The biaxial strain in the (001) plane at which the in-plane stress of PtSi (Pnma) equals 3.6 GPa within 0.5 GPa is sought. Calculations are carried out with PET-OMAD-S in UPET 0.3.1. Only the settings -2, -1, +1 and +2 % are available for runs.

Starting at −1 %, the first result is −2.9 GPa.

The value obtained so far is too low. Since more stretching needs more tensile stress, the next run is made with +2 %, which gives 5.1 GPa.

A straight line through the last two runs reaches the target at about +1.4 %. The nearest available setting, +1 %, is used next and gives 2.7 GPa.

No setting meets the tolerance. The target of 3.6 GPa lies between the results for the neighbouring settings +1 % and +2 %, but neither result is close enough. The closest is +1 %, with 2.7 GPa. A straight line between the two results reaches the target at about +1.4 %.

The runs described in this section are collected below in the sequence in which they were made.

```json
[
  {"strain (%)": -1, "in-plane stress (GPa)": -2.9},
  {"strain (%)": 2, "in-plane stress (GPa)": 5.1},
  {"strain (%)": 1, "in-plane stress (GPa)": 2.7}
]
```